This entry seeks the strain along [010] under uniaxial stress at which AlGa4As5 (Cm) has a uniaxial stress of 1.070 GPa. A deviation of 0.200 GPa is accepted. The runs use PBE in GPAW. The permitted settings are -2, -1, +1 and +2 %. Runs at other settings are not possible.

At −1 % the result is −1.037 GPa. The value so far is too low. It is known that more stretching needs more tensile stress. The next setting is chosen on the side this points to. That setting is +2 %. It gives 1.988 GPa. A straight line through the last two runs reaches the target at about +1.1 %. The nearest available setting is +1 %. It gives 1.034 GPa. The result matches the target of 1.070 GPa within the tolerance. The search stops after three runs.

Table of runs, in order of calculation:

```
strain (%),uniaxial stress (GPa)
-1,-1.037
2,1.988
1,1.034
```